Matching a target band gap among crystals of space group I-42m

To identify which of 8 crystals of space group I-42m has a band gap of 1.51 eV within 0.09 eV, we calculate the candidates one at a time with PBEsol+D3 in GPAW. A relaxation with r2SCAN provides the crystal structures used here. We list the known mean atomic mass of all candidates below.

| candidate | mean atomic mass (u) |
|---|---|
| CdCu2PbTe4 | 119.6 |
| BeCdPb2As4 | 104.4 |
| CdCu2SnTe4 | 108.6 |
| BeCdSn2As4 | 82.3 |
| Be2InCuS4 | 40.6 |
| InCd2CuS4 | 66.4 |
| Be2AlCuS4 | 29.6 |
| Be2GaCuS4 | 34.9 |

We rely on earlier results for crystals of space group I-42m, in which a higher mean atomic mass mostly accompanies a smaller band gap, to select among the candidates.

For InCd2CuS4, the first candidate, we obtain a band gap of 0.17 eV. This is too low, so we turn to a crystal with a lower mean atomic mass: Be2GaCuS4, with 34.9 u, gives 2.26 eV. The straight line through the last two results meets the target at a mean atomic mass of about 46.2 u, so Be2InCuS4, with 40.6 u, comes next. It gives 1.52 eV. This crystal is the one sought, and the search ends.